### Finding the share of P replaced by N that gives GaP (zinc blende) the volume per atom we want

Our task is to find the share of P replaced by N at which GaP (zinc blende) has a volume per atom of 15.257 Å³, within 0.400 Å³. We shall do this by running PBEsol calculations in VASP 6.6.1. Each calculation has to use one of the settings listed here: 0, 25, 50, 75 and 100 %.

The first run, at 100 %, gives 11.365 Å³.

As the first run was made at an end of the range and fell short, there is just one direction left to explore. Trying 75 % gives 13.330 Å³.

Using a linear estimate based on the last two runs, the target should lie at about 50 %. We try 50 %, the nearest available setting, which gives 15.372 Å³.

This lies within the tolerance, so the search is finished after three runs.